# Finding the pressure that gives Zr3Mo2N5 (R-3m) a chosen density

Here the task is to find the pressure that brings the density of Zr3Mo2N5 (R-3m) to 8.268 g/cm³, with a tolerance of 0.008 g/cm³. The runs are done with PBEsol in VASP 6.6.1. The runs I have available cover 0, 2, 4 and 6 GPa and nothing in between.

At 0 GPa I obtain 8.109 g/cm³.

So far the result is too low, and I know that pressure raises the density. That points me to 4 GPa. It gives 8.215 g/cm³.

Drawing a straight line through the last two results, I expect the target near 6.0 GPa. I take the closest available setting, 6 GPa, and get 8.266 g/cm³.

That meets the target 8.268 g/cm³ within the tolerance, and I stop.